Runs with PBEsol in VASP determine at which share of O replaced by Se the shear modulus of BaO (rock salt) equals 37.3 GPa, within 0.7 GPa. Only the settings 0, 25, 75 and 100 % are available for runs.

The first run, at 75 %, gives 24.9 GPa. This is too low, and one run does not show which way to move, so the second run goes to 0 %. It gives 37.7 GPa. With the result inside the tolerance around the target of 37.3 GPa, the search finishes after two runs. Interpolated between the runs, exactly 37.3 GPa lies at roughly 2.3 %.